The question here is at which share of Ga replaced by Sc the density of GaN (wurtzite) reaches 6.1 g/cm³, within 0.1 g/cm³. We answer it with PBEsol calculations in VASP. The settings available for a run are 0, 25, 50, 75 and 100 %, and nothing in between.

Running at 100 % first, we obtain 3.7 g/cm³. With the first run at the end of the range already too low, every remaining candidate lies on one side. The workflow picks 50 % and obtains 4.8 g/cm³. We keep going the same way, now to 0 %, since the last step did not reach the target. The result is 6.1 g/cm³. This meets the target within the tolerance. The search took three runs in total.